The task is to find the share of Fe replaced by Pt at which the density of FeNi (P4/mmm) reaches 15.14 g/cm³, within 0.40 g/cm³. EAM calculations in LAMMPS provide the answer. The setup permits calculations at 0, 25, 50, 75 and 100 % and at no other settings.

At 50 %, the first run yields 13.19 g/cm³. With the value too low and only one run done, we test 25 % to find the direction. It returns 11.04 g/cm³. A linear estimate from the last two results points to roughly 73 %, so the next run goes to 75 %, the closest available setting, and returns 15.17 g/cm³. The run at 75 % returns 15.17 g/cm³, which meets the target of 15.14 g/cm³. We stop after three runs.